Target: a density of 8.526 g/cm³ for ZrHfO4 (P-4m2), to within 0.030 g/cm³. Variable: pressure. Calculations: PBE, VASP. Calculations are available only at 0, 3, 6, 9 and 12 GPa.

The first run, at 6 GPa, gives 8.383 g/cm³.

The result is too low. The next setting, 9 GPa, was taken on the side indicated by the fact that pressure raises the density. It gave 8.505 g/cm³.

The deviation from the target 8.526 g/cm³ is within the tolerance, so the search stops here.